Search of crystals that contain antimony for a given minimum direct gap

The 16 crystals that contain antimony are searched for a minimum direct gap of 2.33 eV, within 0.08 eV, by calculating one candidate at a time with AM05 in Quantum ESPRESSO 7.5. Structures had been relaxed with PBEsol before these calculations. Already known for all candidates is the mean atomic mass:

| candidate | structure | mean atomic mass (u) |
|---|---|---|
| AlSb | wurtzite | 74.37 |
| Mg3Sb2 | P-3m1 | 63.29 |
| MgSiSb2 | I-42d | 73.98 |
| Al2GaSb3 | Imm2 | 81.49 |
| Al4Sb3As | P-4m2 | 68.52 |
| Ta2NbSbO10 | Pm | 52.61 |
| TaSbO5 | I4mm | 54.67 |
| NaLi5Sb2 | P3m1 | 37.65 |
| LiSb3O8 | P2_1/c | 41.68 |
| GaAlSb2 | R3m | 85.06 |
| SbO2 | C2/c | 51.25 |
| Li2BiSbO6 | R3 | 44.06 |
| SbF3 | Pnma | 44.69 |
| Al4InSb5 | R3m | 83.15 |
| GaIn2Sb3N6 | Cm | 62.39 |
| Ga3SbAsP | Cm | 72.80 |

Earlier results for crystals that contain antimony show that a higher mean atomic mass mostly goes with a smaller minimum direct gap. This guides the choice among the candidates.

TaSbO5 comes first and gives 2.00 eV.

The result is too low, so SbO2 follows, with a lower mean atomic mass of 51.25 u. It yields 2.31 eV.

This crystal meets the target 2.33 eV within the tolerance and ends the search after two runs.